The question was which of 11 crystals of space group I-4 reaches a minimum direct gap of 4.8 eV within 0.2 eV, and we answered it by calculating one candidate at a time with PBEsol in Quantum ESPRESSO. For each candidate the volume per atom is already known from earlier calculations:

```
candidate   volume per atom (Å³)
Hf2SiGeO8                   10.0
LiIn2AgSe4                  26.5
YAlGa2N4                    12.5
SiGeO4                      15.4
BaW2PbO8                    15.7
AlGa4N5                     11.2
AlGaIn2N4                   13.0
ZnAgPO4                     13.4
LiIn2AuSe4                  26.3
GaCu2BS4                    15.9
LiIn2CuSe4                  24.8
```

The choice is guided by earlier results for crystals of space group I-4, in which a larger volume per atom mostly came with a smaller minimum direct gap.

1. Starting with LiIn2AuSe4, we obtain 0.3 eV.
2. The result is under the target, so the next choice was Hf2SiGeO8, with its smaller volume per atom of 10.0 Å³. It gives 4.7 eV.

This is within the tolerance, so the crystal sought has been found after two runs.